Using MACE 0.3.16 with MACE-MPA-0+D3(BJ), we vary the strain along [0001] under uniaxial stress for LaYAl2O6 (R32) until its density comes to 5.969 g/cm³, within 0.006 g/cm³. Only the settings -2.4, -1.6, -0.8 and 0 % can be computed, and the search is restricted to them.

Starting from -1.6 %, the calculation returns 5.980 g/cm³.

So far the result is too high. It is known that stretching a crystal usually lowers its density. This points to -0.8 % as the next setting, which yields 5.950 g/cm³.

The search ends without a match. Settings -1.6 % and -0.8 % are neighbours, and their results enclose 5.969 g/cm³, yet both fall outside the tolerance. Closest is -1.6 % at 5.980 g/cm³. Linear interpolation puts the target near -1.31 %.